## Crystals that contain germanium screened for a target maximum zone-centre phonon frequency without LO shift

Using SevenNet with SevenNet-l3i5, the maximum zone-centre phonon frequency without LO shift was computed candidate by candidate to find which of 11 crystals that contain germanium comes to 815 cm⁻¹ within 20 cm⁻¹.

For each candidate, the known mean atomic mass is given in the following table.

| candidate | structure | mean atomic mass (u) |
|---|---|---|
| ZnGe2O5 | Cmcm | 36.33 |
| MgZnGe2O4 | P3m1 | 37.37 |
| SiGe | R-3m | 50.36 |
| NiPdGe | P-62m | 79.25 |
| CoNiRuGe6 | P3m1 | 72.72 |
| LaGaGe | I4_1md | 93.75 |
| Si2Ge3C | I-4m2 | 47.68 |
| GeBi2S4 | I-4m2 | 88.40 |
| Sr6SiGeO2 | Imm2 | 65.84 |
| Si5Ge2C3 | P3m1 | 32.17 |
| Si3Ge | Pm | 39.22 |

For crystals that contain germanium, earlier results indicate that the maximum zone-centre phonon frequency without LO shift is mostly lower where the mean atomic mass is higher. This relation was used to choose candidates.

For GeBi2S4, the first candidate, the result is 214 cm⁻¹.

Since the value falls short, a candidate with a lower mean atomic mass comes next. That is Si5Ge2C3 (32.17 u), which gives 819 cm⁻¹.

Because this result lies within the tolerance, this crystal is the one sought, identified after two runs.